Matching a wanted minimum optical phonon frequency among crystals with the antifluorite structure

In this exercise we look among 12 crystals with the antifluorite structure for one with a minimum optical phonon frequency of 63 cm⁻¹, within 5 cm⁻¹. The minimum optical phonon frequency is calculated for one candidate at a time with SevenNet-0 in SevenNet.

Before starting, we gather the volume per atom of each candidate from earlier calculations in the following table.

```
candidate,volume per atom (Å³)
Hf2Co,19.7
Ta2Co,17.2
Fe2Ni,13.3
In2Cd,28.4
Rb2Te,53.3
Ga2Pt,18.0
Co2P,11.5
Pd2Si,15.8
Mg2Sb,27.2
V2Ni,14.3
V2Co,14.2
In2Pt,22.7
```

We can guide the search with a trend seen in earlier results for crystals with the antifluorite structure: where the volume per atom is larger, the minimum optical phonon frequency is mostly lower. As a first candidate we take In2Pt, which gives 108 cm⁻¹. Because the value is above the target, we look for a larger volume per atom and take In2Cd (28.4 Å³). Its result is 72 cm⁻¹. Since we are above the target, the next candidate should have a larger volume per atom. We choose Rb2Te, whose volume per atom is 53.3 Å³, and get 51 cm⁻¹. The results collected so far, read together with the rule behind the search, place the volume per atom of the wanted crystal between 28.4 Å³ and 53.3 Å³. Since no candidate that remains untried has a volume per atom in that interval, the search stops here. The nearest value came from In2Cd, which gave 72 cm⁻¹.